Which of 16 crystals that contain hafnium has a band gap of 2.14 eV, within 0.20 eV? Calculations with PBEsol in GPAW answer this, one candidate at a time. The geometries on which these values rest were obtained earlier by relaxation with PBE.

For guidance we have the mean atomic mass of each candidate, which is known in advance and given in the following table.

| candidate | mean atomic mass (u) |
|---|---|
| HfP (NiAs type) | 104.73 |
| Zr3HfO8 (I-42m) | 48.35 |
| Zr4HfTaNbN7 (Cm) | 65.38 |
| HfC (zinc blende) | 95.25 |
| Hf2Ta3C5 (C2/m) | 95.99 |
| ZrHf2TiO8 (P-42m) | 52.01 |
| HfSiN2O (Cc) | 50.12 |
| Sr2HfRuO6 (I4/m) | 55.08 |
| BaSr2Hf4PbO12 (I4/mmm) | 71.29 |
| HfWO5 (Amm2) | 63.19 |
| HfTiO4 (P2_1/m) | 48.39 |
| Hf2NbO6 (P-3m1) | 60.65 |
| HfC (NiAs type) | 95.25 |
| HfMnO3 (R-3) | 56.29 |
| HfTiPb2O6 (I4/m) | 73.68 |
| HfSiO4 (Pmc2_1) | 45.10 |

Earlier results for crystals that contain hafnium show that those with a higher mean atomic mass mostly have a smaller band gap. This guides the choice among the candidates.

We begin with HfP, for which the calculation gives 0.00 eV. As the last result is too low, we move to BaSr2Hf4PbO12, whose mean atomic mass is lower at 71.29 u, and obtain 3.35 eV. As the last result is too high, we move to HfC (NiAs type), whose mean atomic mass is higher at 95.25 u, and obtain 0.00 eV. Taking the last two results as lying on a straight line, one expects the target near a mean atomic mass of 79.94 u. We therefore calculate HfTiPb2O6, whose mean atomic mass of 73.68 u is the closest left, and obtain 2.06 eV. This is the crystal that was sought, and the search ends here.